**Crystals that contain magnesium: finding a match for a target effective electron mass**

Goal: find, among 12 crystals that contain magnesium, a crystal with an effective electron mass of 0.158 mₑ, within 0.010 mₑ. We run r2SCAN+D4 in the unnamed plane-wave code on one candidate at a time. For each candidate, the band gap is already known from earlier calculations, as shown in the table.

```
candidate	band gap (eV)
MgCdI4 (C2/m)	2.75
MgGaInO4 (Imma)	2.98
MgO (wurtzite)	4.25
MgZn4O5 (C2/m)	2.14
Mg2CdHg2Te5 (C222)	1.05
MgZnIn4O8 (F-43m)	2.27
Li2MgSiS4 (Pmn2_1)	3.81
Mg6SeS5 (P-62m)	3.89
CaMg2N2 (P-3m1)	2.82
MgZnAlCuTe4 (I-4)	1.92
Mg5ZnSe6 (R3)	3.08
Mg2InAgS4 (I-42m)	2.25
```

Looking at earlier results for crystals that contain magnesium, we see that a larger band gap usually comes with a larger effective electron mass. That tells us where to look. Starting with CaMg2N2, the result is 0.249 mₑ. The value being too high, the search turns to Mg2InAgS4, which has a smaller band gap (2.25 eV). Its calculated value is 0.241 mₑ. Too high. Next is MgZnAlCuTe4, whose band gap is smaller at 1.92 eV, and it gives 0.156 mₑ. This crystal fits, and the search ends after three runs.